W (bcc): mean nearest-neighbour distance against pressure

Which pressure brings the mean nearest-neighbour distance of W (bcc) to 2.7127 Å, within 0.0020 Å? PBEsol calculations in VASP 6.6.1 give the answer. The only available settings are 0, 4, 8 and 12 GPa.

Starting at 0 GPa gives 2.7325 Å.

Pressure usually brings the atoms closer together. With the current value too high, the next setting is 4 GPa, which yields 2.7216 Å.

Drawing a straight line through the last two results puts the target near 7.3 GPa. The closest available setting is 8 GPa, which gives 2.7114 Å.

With this result inside the tolerance, the search is complete.